Which of 13 crystals of three elements has a Young's modulus of 83.8 GPa, within 9.0 GPa? We calculated the Young's modulus with SevenNet-0 in SevenNet 0.13.0, one candidate at a time.

Earlier calculations provide the volume per atom for all candidates, as summarised below.

| candidate | structure | volume per atom (Å³) |
|---|---|---|
| Ge5SnPb4 | I-4m2 | 33.088 |
| BaLiBi | P-62m | 35.387 |
| Co2IrSi6 | I4/mmm | 13.828 |
| VMo2N | P6_3/mmc | 12.472 |
| Al3In5O12 | P1 | 10.942 |
| BaTiTe3 | P6_3/mmc | 32.084 |
| TaSi7C8 | R3m | 10.898 |
| TiGe2O6 | C2 | 16.357 |
| Ca3GeP | Pm-3m | 31.186 |
| PdPt3Si4 | P2_1/m | 15.329 |
| Na2Zn3Te4 | P-43m | 30.767 |
| ScInN2 | P4/nmm | 12.222 |
| Ga7Sb2P5 | R3m | 22.917 |

For crystals of three elements, earlier results indicate that the Young's modulus is mostly lower where the volume per atom is larger. The search made use of this relation.

We began with Ge5SnPb4, for which the Young's modulus is 25.3 GPa. Since the result is too low, Na2Zn3Te4, whose volume per atom is smaller at 30.767 Å³, was calculated next, giving 27.6 GPa. As the result falls short of the target, we turned to a crystal with a smaller volume per atom, namely Ga7Sb2P5 (22.917 Å³), which yields 61.8 GPa. Fitting a straight line to the last two points, the target corresponds to a volume per atom near 17.867 Å³. TiGe2O6, at 16.357 Å³, is the nearest candidate left and yields 39.4 GPa. The value for TiGe2O6 departs further from the target, against the expected trend, so the volume per atom evidently does not determine the outcome alone. With the value below the target, the search moved to Al3In5O12, a crystal with a smaller volume per atom (10.942 Å³), which gives 177.0 GPa. Linear estimation from the two most recent results points to a volume per atom of about 14.610 Å³. Among the remaining crystals, PdPt3Si4, with 15.329 Å³, is closest and gave 79.9 GPa. This crystal thus satisfies the target of 83.8 GPa within the tolerance and is the one sought.